Which of the crystals of space group C2/m comes closest to the wanted volume per atom

The goal is a crystal with a volume per atom of 20.0 Å³, within 0.3 Å³, from among 12 crystals of space group C2/m. Each candidate is computed separately using BEEF-vdW in VASP 6.6.1. For all candidates, the mean atomic mass is known in advance. The values are as follows.

| candidate | mean atomic mass (u) |
|---|---|
| Sc2Ge2O7 | 32 |
| La2Si2O7 | 41 |
| Y2Si2S7 | 42 |
| Mg2ZnC3N6 | 20 |
| Al4NiCu | 38 |
| Al4CuRh | 46 |
| NbGaO4 | 38 |
| ScAl2Ag3O6 | 43 |
| FeRu5Sn6 | 106 |
| Zn6Se5S | 68 |
| Al4CoCu | 38 |
| MoP2 | 53 |

Previous results for crystals of space group C2/m relate the two properties. Those with a higher mean atomic mass mostly have a larger volume per atom, and this directs the choice. Starting with MoP2, the result is 14.7 Å³. The value lies below the target. Next comes Zn6Se5S, which has a higher mean atomic mass, namely 68 u, and gives 19.4 Å³. Since the value is too low, the search moves to a higher mean atomic mass. FeRu5Sn6, with 106 u, gives 20.1 Å³. The target was 20.0 Å³. This crystal meets it within the tolerance, so the search stops here.